**Biaxial strain in the plane normal to [001] as a control on the volume per atom of Nb3Sn (Pm-3n)**

At which biaxial strain in the plane normal to [001] would the volume per atom of Nb3Sn (Pm-3n) come to 18.54 Å³, within 0.02 Å³? We answered this with PBEsol runs in the unnamed plane-wave code. The search was limited to the settings for which runs were possible, namely -0.56, 0, +0.74 and +1.81 %.

A first run at 0 % gave 18.18 Å³. The result so far was too low. It is known that stretching a crystal usually gives it more volume, so +0.74 % was chosen next and gave 18.28 Å³. The last step went the right way but not far enough, so the next run was at +1.81 %. It gave 18.53 Å³. This was within the tolerance, and the search ended after three runs.